This search covers 10 crystals that contain tin and targets a formation energy of -2.2661 eV/atom within 0.1000 eV/atom. The formation energy is calculated for each candidate in turn, with WC in ABINIT 10.8.3.

Earlier calculations give the volume per atom of each candidate, listed below.

```
candidate         structure  volume per atom (Å³)
SnS               rock salt                23.760
LiCdPtSn              F-43m                17.323
TiSnO3     cubic perovskite                11.866
LiAlPtSn              F-43m                16.157
LiMgPtSn              F-43m                16.629
SiSn3                 P-4m2                30.855
Si5Sn                 I-4m2                22.114
LiInPtSn              F-43m                17.965
TiSnO3                 P4mm                12.914
Si5Sn                  P3m1                22.165
```

For crystals that contain tin, earlier results suggest that the formation energy is mostly higher where the volume per atom is larger, and the search follows this trend.

Starting with SnS, we obtain a formation energy of -0.4720 eV/atom. The value is above the target. The next candidate should have a smaller volume per atom. TiSnO3 (P4mm) has 12.914 Å³, and it gives -2.3571 eV/atom. The search ends here, since this crystal is the one that matches -2.2661 eV/atom.